Selecting from crystals that contain vanadium by effective hole mass

Which of 9 crystals that contain vanadium has an effective hole mass of 1.176 mₑ, within 0.060 mₑ? We calculate the effective hole mass one candidate at a time with PBEsol in VASP 6.6.1. All crystal structures had been relaxed with PBE prior to these calculations.

The minimum direct gap of each candidate is known from earlier calculations, as listed below.

| candidate | structure | minimum direct gap (eV) |
|---|---|---|
| Li2NbVO6 | R-3 | 1.44 |
| MgV2SiO8 | Amm2 | 0.78 |
| MgV2GeO8 | Amm2 | 0.74 |
| NbVO5 | Pmn2_1 | 2.06 |
| LuVO4 | I4_1/amd | 2.83 |
| NbVS5 | Pmn2_1 | 0.64 |
| NbVZnCdO7 | P1 | 2.81 |
| VBi2AsO8 | I-4 | 2.39 |
| Hf2VAlO8 | I-4 | 1.77 |

Guided by earlier results, in which crystals that contain vanadium with a larger minimum direct gap mostly show a larger effective hole mass, the search proceeds accordingly.

The calculation begins with MgV2SiO8 and yields 2.515 mₑ. This is too high, so a crystal with a smaller minimum direct gap follows: NbVS5 (0.64 eV), giving 1.136 mₑ. This crystal is the one sought, and the search ends.